This section follows a search for the biaxial strain in the (001) plane that brings the density of MoS3 (Pnma) to 3.32 g/cm³, with a tolerance of 0.01 g/cm³, based on r2SCAN+rVV10 runs in VASP. Runs are available at -1.2, 0, +1.2 and +2.4 % and at no other settings, which means the setting in question can only be one of these.

The search begins at 0 %, where the result is 3.27 g/cm³.

It is known that stretching a crystal usually lowers its density. With the current value too low, this pointed the search toward −1.2 %, and the run there gave 3.32 g/cm³.

That is close enough to 3.32 g/cm³ to fall within the tolerance, and no further runs were needed.